Which of 9 crystals of space group P6_3/mmc has a band gap of 1.250 eV, within 0.050 eV? We calculate the band gap for one candidate at a time, with HSE03 in the unnamed plane-wave code. Before these calculations, all structures had been relaxed with PBEsol.

The known values of the mean atomic mass are these:

```
candidate  mean atomic mass (u)
BaVS3                        57
BaZrS3                       65
CePdAs                      107
SrSnSe3                      89
Li3P                         13
BaTiS3                       56
SrSnTe3                     118
SrSnO3                       51
CeNiAs                       91
```

We choose the next candidate with a rule from earlier results. For crystals of space group P6_3/mmc, the band gap is mostly smaller when the mean atomic mass is higher. We begin with SrSnO3 and obtain 3.465 eV. The value is above the target. Next comes SrSnTe3, whose mean atomic mass is higher at 118 u. The result is 0.000 eV. The straight line through the last two results reaches the target at a mean atomic mass of about 94 u, and CeNiAs (91 u) is closest among those left. It gives 0.000 eV. The value is below the target. Next comes BaTiS3, whose mean atomic mass is lower at 56 u. The result is 0.161 eV. The search is over, and it found nothing. By the results and the search rule, the mean atomic mass of the wanted crystal should be between 51 u and 56 u. No untried candidate has a value there. The best result was that of BaTiS3, which gave 0.161 eV.